The density of Zn4TeSe3 (Cm) depends on the share of Zn replaced by Mg. We look for the share of Zn replaced by Mg that gives 4.49 g/cm³, within 0.10 g/cm³. For this we run LDA calculations in VASP. The runs are limited to 0, 37.5, 62.5, 75 and 100 %.

We begin with 37.5 %. This gives 4.79 g/cm³. Too high so far. A single run cannot show the direction. We therefore try 0 %, which gives 5.65 g/cm³. The last two runs give a linear estimate of about 51 %. The nearest available setting is 62.5 %. There we get 4.26 g/cm³. The settings 37.5 % and 62.5 % sit next to each other, and 4.49 g/cm³ lies between their results. The tolerance is not met by either. The nearest result is 4.26 g/cm³, from 62.5 %. A straight line through both results crosses 4.49 g/cm³ at about 52 %.